For KLaZr2O6 (I-42m), the minimum direct gap should be 4.36 eV, within 0.01 eV. Which biaxial strain in the (001) plane gives this? r2SCAN calculations in VASP are used to find out. The available settings are -3.6, -2.4, -1.2 and 0 %, and no others.

Start at −3.6 %. The result is 4.49 eV. The first run sat at an end of the range. Its value was too high. So only the settings on one side are left. We try −2.4 % next and get 4.44 eV. Draw a straight line through the last two results. It meets the target near −0.5 %. So the next run is at 0 %, which gives 4.22 eV. The last two runs give a straight line. It reaches the target at about −1.5 %. We run at −1.2 %, the nearest setting, and get 4.36 eV. This meets the target 4.36 eV. No further runs are needed.